# Finding the right biaxial strain in the (010) plane for the volume per atom of CoNi3Si3Ge (Pm)

The volume per atom of CoNi3Si3Ge (Pm) should come to 12.19 Å³, within 0.01 Å³. The question is which biaxial strain in the (010) plane achieves this, and r2SCAN calculations in VASP settle it. The calculations could be run only at 0, +1, +2 and +3 %.

The search begins at 0 %, which gives 12.14 Å³. The result is too low. Basic physics says that stretching a crystal usually gives it more volume. This makes +2 % the sensible next setting. It returns 12.21 Å³.

Following a straight line through the last two points leads to about +1.4 %. The nearest setting on offer is +1 %, and it yields 12.19 Å³. It lies within the tolerance of the target. No further run is needed.

Here are all the runs, in the order they were carried out.

<table>
<tr><th>strain (%)</th><th>volume per atom (Å³)</th></tr>
<tr><td>0</td><td>12.14</td></tr>
<tr><td>2</td><td>12.21</td></tr>
<tr><td>1</td><td>12.19</td></tr>
</table>